## Pressure and the density of Mg2Cd2TeS3 (Pmmm): locating a target value

Find the pressure for which the density of Mg2Cd2TeS3 (Pmmm) equals 5.10 g/cm³, within 0.02 g/cm³. The calculations use PBEsol and run in VASP. The runs can be done at 0, 2, 4 and 8 GPa. No other settings are possible.

Start with 8 GPa. The calculation returns 5.43 g/cm³. We have a value that is too high. It is known that pressure raises the density. This points to 4 GPa as the next setting. That run gives 5.21 g/cm³. The last two runs define a straight line. On it, the target lies at roughly 2.0 GPa. The closest setting we can use is 2 GPa, which gives 5.09 g/cm³. The result lies within the tolerance. We are done after three runs.

Here are the runs from this exercise, listed in the order they were made.

\begin{tabular}{lr}
\hline
pressure (GPa) & density (g/cm³) \\
\hline
8 & 5.43 \\
4 & 5.21 \\
2 & 5.09 \\
\hline
\end{tabular}